# Selecting by elastic constant C12 among crystals that contain chlorine

My question here is which of 8 crystals that contain chlorine reaches an elastic constant C12 of 21 GPa, with a tolerance of 1 GPa. I answered it by calculating candidates one after another with PBE+D3(BJ) in CP2K.

For each candidate I already have the formation energy from previous calculations, which the following table lists.

| candidate | formation energy (eV/atom) |
|---|---|
| CsRbCl2 (P4/mmm) | -2.08 |
| Cd2AsCl (R3m) | -0.37 |
| Cd2PCl (R3m) | -0.39 |
| Cd2BiCl (R3m) | -0.22 |
| RbCl (rock salt) | -2.14 |
| Cd2SbCl (R3m) | -0.30 |
| Cd2AsCl (P3m1) | -0.35 |
| CdGeCl6 (R3) | -1.02 |

My choice is guided by earlier results for crystals that contain chlorine, in which those with a higher formation energy mostly also show a higher elastic constant C12.

A first calculation, for Cd2BiCl, gives 42 GPa.

Too high. The next choice is therefore CdGeCl6, with a lower formation energy of -1.02 eV/atom. Its result is 21 GPa.

With this, I have found the crystal sought. The search took two runs.